Runs with LDA in VASP are used to find the biaxial strain in the (0001) plane that brings the mean nearest-neighbour distance of LaAlO3 (R-3c) to 2.0237 Å, within 0.0020 Å. Calculations are available only at 0, +1, +2 and +3 %.

The search starts at +1 %, which gives 2.0123 Å.

So far the result is too low, and stretching a crystal usually moves its atoms apart. The search therefore continues with +2 %, giving 2.0227 Å.

That is close enough to 2.0237 Å. The search needed two runs in all.